Which of 8 crystals of space group Immm has a volume per atom of 10.300 Å³, to within 0.100 Å³? I answer it with SevenNet-0 in SevenNet 0.13.0, one candidate after another. Here is the known mean atomic mass of every candidate.

| candidate | mean atomic mass (u) |
|---|---|
| GeSn3O8 | 46.40 |
| Ba2SrCaO8 | 44.20 |
| ZrSi2SnO8 | 32.84 |
| HfSi2SnO8 | 40.11 |
| ZnNi4O5 | 38.01 |
| Hf3SiO8 | 57.63 |
| NbVSn2O8 | 42.44 |
| TiSi2SnO8 | 29.23 |

The choice follows a trend from earlier results for crystals of space group Immm: a higher mean atomic mass mostly comes with a larger volume per atom.

The first candidate is GeSn3O8, with a volume per atom of 11.880 Å³. Too high, so I move to a lower mean atomic mass. HfSi2SnO8 has 40.11 u and comes out at 10.236 Å³. That is within the tolerance, so this is the crystal the search was for.